At which pressure does the mean nearest-neighbour distance of Sc2PCl (Fmmm) reach 2.55 Å, within 0.01 Å? We answer this with r2SCAN calculations in VASP. Runs are restricted to 0, 3, 6 and 9 GPa, and no other settings can be requested.

A first run at 6 GPa yields 2.57 Å. The value so far is too high. Since pressure usually brings the atoms closer together, the next setting is 9 GPa, which gives 2.55 Å. The result lies within the tolerance, and the search ends after two runs.